Which biaxial strain in its plane gives Ge2SeS (single layer) a band gap of 1.633 eV, within 0.010 eV? Runs with PBE in GPAW settle it. The search is limited to 0, +1.2, +2.4 and +4.8 %, as runs at other settings are not possible.

At 0 % the result is 1.346 eV.
Starting at the extreme setting left a value that is too low. Every remaining setting lies on one side. The next run uses +2.4 % and gives 1.519 eV.
A straight line through the last two runs reaches the target at about +4.0 %. The nearest available setting is +4.8 %, which gives 1.640 eV.
This is within the tolerance of the target, so the search ends.